Which share of Rb replaced by Cs gives Rb2PdC2 (P-3m1) a volume per atom of 27.83 Å³, within 0.10 Å³? We find out by calculation with PBEsol in VASP. Runs are available only at 0, 25, 50, 75 and 100 %.

First run: at 100 %, the result is 28.36 Å³. The first run used an extreme setting. Its value is too high. Only settings on one side remain. The next run uses 50 %. It gives 27.19 Å³. The last two runs define a straight line. That line hits the target at roughly 77 %. The run at 75 %, the nearest setting, gives 27.76 Å³. The result is close enough to 27.83 Å³. The search is complete after three runs.

Below, each run appears once, in the order in which it was made.

```
share replaced (%)  volume per atom (Å³)
100                                28.36
50                                 27.19
75                                 27.76
```